**Target lattice parameter a of AlIn3SbP3 (Cm) reached through the share of In replaced by Ga**

Calculations with MACE-MPA-0+D3(BJ) in MACE are used to find the share of In replaced by Ga at which AlIn3SbP3 (Cm) has a lattice parameter a of 6.87 Å, to within 0.02 Å. Calculations are available for 0, 16.7, 66.7, 83.3 and 100 % only.

At 0 %, the first run yields 7.24 Å. The first run was made at the extreme setting and gave a value that is too high, so only settings on one side remain. The next run, at 66.7 %, gives 6.99 Å. Linear estimation from the last two results gives about 99 %. At 100 %, the nearest setting available, 6.83 Å is obtained. Since the target is bracketed by the runs at 66.7 % and 100 %, the next run is made at 83.3 %, between the two. It yields 6.88 Å. With this, the tolerance is satisfied. In total, four runs were made.